We seek the biaxial strain in the (100) plane at which the density of ZrHf3O8 (I-42m) equals 9.221 g/cm³ to within 0.040 g/cm³. The calculations use PET-OMAD-S as implemented in UPET 0.3.1. Runs are limited to -2.4, -1.2, 0, +1.2 and +2.4 %, and no intermediate settings are available.

We begin at 0 %, which gives 9.563 g/cm³.

So far the value is too high. It is known that stretching a crystal usually lowers its density. The search therefore moves to +2.4 %, which gives 9.211 g/cm³.

With this, the target of 9.221 g/cm³ is met within the tolerance, and the search stops here.